What we set out to find was the biaxial strain in the (001) plane that brought the density of AlCuBrN (I2_12_12_1) to 4.81 g/cm³ within 0.01 g/cm³, using PBEsol calculations in VASP 6.6.1. Only the settings -1.6, -0.8, 0, +0.8 and +1.6 % are admissible for the calculations.

We opened with a run at 0 %. It returned 4.72 g/cm³. At this point the value was too low. We knew that stretching a crystal usually lowers its density, so we moved to -0.8 %, which gave 4.76 g/cm³. Joining the last two results with a straight line pointed to about -1.80 % for the target. The run at -1.6 %, the nearest available setting, gave 4.81 g/cm³. That fell inside the tolerance, and we were done after three runs.